A density of states near the Fermi level of 0.48 states/eV per atom, within 0.06 states/eV per atom, is the target of this search among 14 films that contain nickel. For each candidate, the density of states near the Fermi level is obtained from a separate PBE calculation in the unnamed code.

For each candidate, the mean nearest-neighbour distance obtained in earlier calculations is shown below.

```
candidate         crystal structure                    film  mean nearest-neighbour distance (Å)
NiPtSi2(100)                 Pmn2_1                   3.5 Å                               2.2462
Fe5Ni4Pt(110)                  Pmmm                   8.4 Å                               2.4813
Ni2Cu3(10-11)                  R-3m                   8.7 Å                               2.4609
Co2Ni(110)                        –  8 Å, Ni at the surface                               2.4153
FeNi6Pt(111)                      –  8 Å, Fe at the surface                               2.4989
Al3NiPt(11-20)                    –  8 Å, Al at the surface                               2.4697
Ti2NiIrGe2(100)              Pmn2_1                   5.8 Å                               2.4720
NiSi(001)                     P2_13                  11.3 Å                               2.3329
NiPtRu2(010)                   C2/m                   5.4 Å                               2.5013
CoNiPt(11-20)                  P3m1                   6.6 Å                               2.4312
CoNiRuGe6(11-20)               P3m1                   4.1 Å                               2.4104
CoNi2AuSi4(110)                   –  9 Å, Au at the surface                               2.3253
Ni3Ir(11-20)                   R-3m                   6.5 Å                               2.4253
NiRu2Si6(100)                  Immm                   5.8 Å                               2.3592
```

The choice of candidates is guided by earlier results for films that contain nickel, in which a larger mean nearest-neighbour distance mostly goes with a higher density of states near the Fermi level.

1. The first candidate is CoNi2AuSi4(110), for which a density of states near the Fermi level of 0.28 states/eV per atom is obtained.
2. The last result falls short of the target. A candidate with a larger mean nearest-neighbour distance is therefore calculated: NiRu2Si6(100) (2.3592 Å), which yields 0.47 states/eV per atom.

This is within the tolerance around the target of 0.48 states/eV per atom, so this crystal is the one sought. The search is ended after two runs.